**Finding a crystal with a chosen minimum optical phonon frequency among crystals of space group R3m that contain sulfur**

Among 10 crystals of space group R3m that contain sulfur, one with a minimum optical phonon frequency of 11.8 cm⁻¹, within 2.0 cm⁻¹, is to be found. Candidates are calculated one by one with PET-OMat-S+D3(BJ) in UPET.

For each candidate, the volume per atom is available from earlier calculations, as listed here.

| candidate | volume per atom (Å³) |
|---|---|
| ZnBe3Te2S2 | 19.2 |
| GaSbTe2S | 26.2 |
| WS2 | 17.6 |
| Al4TeSe2S | 25.0 |
| InS | 26.2 |
| Zn3CdSeS3 | 21.6 |
| Hg5TeSe2S2 | 29.1 |
| MgZn4Se4S | 22.6 |
| BiSb3Te3S3 | 28.2 |
| Sc4CdAs4S | 27.2 |

For crystals of space group R3m that contain sulfur, earlier results suggest that the minimum optical phonon frequency tends to be lower when the volume per atom is larger. We let this guide the search.

1. A calculation for Al4TeSe2S comes first and yields 22.3 cm⁻¹.
2. Since the value is too high, we look for a larger volume per atom. GaSbTe2S, at 26.2 Å³, gives 36.8 cm⁻¹.
3. For GaSbTe2S the result moved the wrong way. The volume per atom is a useful guide but not a complete one, so we continue. Since the value is too high, we look for a larger volume per atom. Sc4CdAs4S, at 27.2 Å³, gives 12.9 cm⁻¹.

We have found the crystal we were looking for, which ends the search.